ZrN (rock salt): finding the share of Zr replaced by Hf that gives a chosen density

For ZrN (rock salt) I wanted the share of Zr replaced by Hf at which the density reaches 14.024 g/cm³, within 0.300 g/cm³. I searched for it with MS2 calculations in VASP. The available settings are 0, 25, 50, 75 and 100 %. No runs are possible between or beyond these values.

My first run was at 50 %. It gave 10.604 g/cm³. The result lies below the target, but one run says nothing about the direction, so I added a run at 75 %. That gave 12.321 g/cm³. Drawing a straight line through the last two results, I expected the target near 100 %. The closest setting I could use was 100 %, which gave 14.082 g/cm³. Since this lies within the tolerance, no further runs were needed. The search took three runs in total.